At which share of Se replaced by S does the mean nearest-neighbour distance of Bi2Sb2Te3Se3 (single layer) come to 2.8385 Å, within 0.0040 Å? I answered this with RPBE+D3 calculations in VASP. The settings are limited to 0, 33.3, 66.7 and 100 %, so any run has to use one of them.

My first run was at 100 %. It gave 2.8303 Å. My first run used a setting at one end of the available range, and its value was already too low. That left only the settings on one side, so I ran 66.7 % next, which gave 2.8409 Å. Since this lies within the tolerance, no further runs were needed. The search took two runs in total. Interpolating between the runs, I estimate that exactly 2.8385 Å would be reached at about 74.2 %.